Target minimum direct gap among crystals that contain strontium

Among 9 crystals that contain strontium, a crystal with a minimum direct gap of 2.447 eV, within 0.040 eV, is sought. Each candidate is calculated in turn with PBEsol+U using VASP 6.6.1. The calculations used structures previously relaxed with PBE.

Each candidate is listed below with its mean atomic mass, which is already known.

```
candidate           mean atomic mass (u)
BaSrHf2O6 (Pmm2)                    67.8
BaSrHfSnO6 (Pmmm)                   61.8
Sr2HfTiO6 (P4/mmm)                  49.8
BaSrHfTiO6 (Pmmm)                   54.7
BaSrTi2O6 (Pm)                      41.7
Sr2TiSnO6 (P4/mmm)                  43.8
BaSrTi2O6 (P4mm)                    41.7
SrCaSn2O6 (P4/mmm)                  46.1
BaSrZrHfO6 (Pmmm)                   59.1
```

In earlier results for crystals that contain strontium, the minimum direct gap is mostly larger when the mean atomic mass is higher. This relation is used to select the next candidate. For BaSrHfSnO6, the first candidate, the minimum direct gap comes out as 3.158 eV. The result is too high. The next candidate, Sr2HfTiO6, has a lower mean atomic mass (49.8 u) and gives 2.457 eV. This lies inside the tolerance, which identifies this crystal as the one sought.